The aim was to identify, among 11 crystals that contain gold, a crystal whose maximum atomic spin moment equals 1.860 μB to within 0.100 μB. Calculations at the LDA level were run with FLEUR MaX-R8.1 for one candidate at a time. The calculations were based on structures relaxed in advance with PBE.

The density of states near the Fermi level of each candidate is known from earlier calculations and is listed below.

| candidate | DOS within 0.2 eV of the Fermi level (states/eV per atom) |
|---|---|
| MnAl4Au (I422) | 0.47 |
| CoAuPtSn (F-43m) | 1.52 |
| Ni2AuIr (Pmmm) | 1.63 |
| ZrMnInAu (P4mm) | 0.91 |
| Ni3Au (Fm-3m) | 1.61 |
| ZrInFeAu (P4mm) | 0.59 |
| Ni5Au3 (I4/mmm) | 1.58 |
| CoAg2Au (Pmm2) | 1.06 |
| MnAu (CsCl type) | 0.72 |
| Mn2NiAu (P4/mmm) | 0.78 |
| Fe2Ni3Au3 (P-4m2) | 1.33 |

In earlier results for crystals that contain gold, candidates with a higher density of states near the Fermi level mostly showed a smaller maximum atomic spin moment. The search is directed accordingly.

1. A first calculation for Ni2AuIr gave 0.000 μB.
2. Since the last result was too low, a candidate with a lower density of states near the Fermi level was taken. For ZrMnInAu (0.91 states/eV per atom), 2.894 μB was obtained.
3. Drawing a straight line through the previous two results pointed to a density of states near the Fermi level of about 1.17 states/eV per atom. Among those left, CoAg2Au (1.06 states/eV per atom) was closest. Its result was 1.786 μB.

This crystal meets the tolerance and is recorded as the result of the search, which required three runs.